At which pressure does the density of NbP (I4_1md) reach 6.93 g/cm³, within 0.02 g/cm³? Calculations with LDA in GPAW are used to find out. The available settings are limited to 0, 3, 6 and 12 GPa.

Run one is at 0 GPa and comes out at 6.74 g/cm³. The value so far is too low. Since pressure raises the density, the next run uses 3 GPa, which gives 6.83 g/cm³. A linear estimate from the last two runs points to about 6.3 GPa. The closest setting we can use is 6 GPa, and it gives 6.92 g/cm³. This is close enough to 6.93 g/cm³, and the search ends.

Here are all the runs from above, in the order they were carried out.

| pressure (GPa) | density (g/cm³) |
|---|---|
| 0 | 6.74 |
| 3 | 6.83 |
| 6 | 6.92 |